Si3SnO8 (C2): finding the share of Si replaced by Ge that gives the wanted static permittivity

For Si3SnO8 (C2), which share of Si replaced by Ge gives a static permittivity of 5.2? A result within 0.1 counts. We find out with PBEsol in the unnamed code. The calculations can be done at 0, 33.3, 66.7 and 100 %. No other settings are available.

We start at 66.7 %. The result is 5.8. Too high. We do not yet know which way the setting should move. A second run at 0 % gives 4.8. A straight line through the last two runs reaches the target at about 27 %. The nearest available setting is 33.3 %. It gives 5.3. The search ends here, after three runs, since this result meets the target within the tolerance.